The task is to tune the strain along [0001] under uniaxial stress for CaLa2FeO6 (R-3) until its volume per atom is 12.737 Å³, give or take 0.004 Å³. Each run is a PBEsol calculation in GPAW 26.7.0. Runs are possible only at -0.5, 0, +0.5 and +1 %.

At +0.5 %, the first run gives 12.711 Å³. The value so far is too low. Since stretching a crystal usually gives it more volume, the next setting is +1 %. It gives 12.738 Å³. That is close enough to 12.737 Å³. We stop here. Interpolated between runs: 12.737 Å³ at about +0.981 %.